Crystals of space group I4mm that contain nitrogen with a given product of resistivity and mean free path

The search seeks, among 11 crystals of space group I4mm that contain nitrogen, one with a product of resistivity and mean free path of 8.384 ×10⁻¹⁶ Ω m² to within 0.200 ×10⁻¹⁶ Ω m², calculating each candidate in turn with PBE in VASP.

Earlier calculations give the following volumes per atom for the candidates.

| candidate | volume per atom (Å³) |
|---|---|
| HfTaNbN3 | 11.149 |
| TiNb2CN2 | 10.616 |
| Zr2HfCN2 | 12.293 |
| Hf2NbC2N | 11.836 |
| Nb2VCN2 | 10.405 |
| Zr2NbCN2 | 11.958 |
| HfNb2CN2 | 11.338 |
| HfTi2CN2 | 10.620 |
| ZrHf2C2N | 12.426 |
| HfNbCrN3 | 10.712 |
| HfTiNbN3 | 10.823 |

For crystals of space group I4mm that contain nitrogen, earlier results indicate that the product of resistivity and mean free path mostly rises with the volume per atom: a larger volume per atom usually means a larger product of resistivity and mean free path. This informs the selection.

The first calculation, of Zr2NbCN2, yields 9.185 ×10⁻¹⁶ Ω m².

The value is too high. Hf2NbC2N is calculated next, because its volume per atom of 11.836 Å³ is smaller. The result is 11.042 ×10⁻¹⁶ Ω m².

With Hf2NbC2N the result moved away from the target, so volume per atom is an imperfect guide. To lower the result, HfTiNbN3, with a smaller volume per atom of 10.823 Å³, is calculated next: 7.969 ×10⁻¹⁶ Ω m².

The last two results, joined by a straight line, point to a volume per atom near 10.960 Å³. Among those left, HfTaNbN3 at 11.149 Å³ is closest, and it gives 6.661 ×10⁻¹⁶ Ω m².

HfTaNbN3 moves the result away from the target, so more than volume per atom matters. Since the value is too low, HfNb2CN2 follows, with its larger volume per atom of 11.338 Å³. The result is 8.274 ×10⁻¹⁶ Ω m².

This meets the target of 8.384 ×10⁻¹⁶ Ω m² within the tolerance, so the crystal is the one looked for.